**Tuning the density of Ge3SnTe2S2 (P4/mmm) by pressure**

Target: density of Ge3SnTe2S2 (P4/mmm) equal to 5.908 g/cm³ ± 0.008 g/cm³, varying the pressure. Method: LDA, run in CP2K. The set of permitted settings is restricted to 0, 0.5, 1, 1.5 and 2 GPa.

The search begins at 2 GPa, where the value obtained is 5.924 g/cm³.
Present result: too high. Relevant relation: pressure raises the density. Next setting: 1 GPa. Result at 1 GPa: 5.840 g/cm³.
The results at 1 GPa and 2 GPa lie on either side of the target. A run at 1.5 GPa, between them, gives 5.882 g/cm³.
No available setting meets the tolerance. The target 5.908 g/cm³ lies between the results for 1.5 GPa and 2 GPa, which are neighbouring settings, but neither result is close enough. The closer of the two is 2 GPa, with 5.924 g/cm³. Linear interpolation between the two results reaches the target at about 1.81 GPa.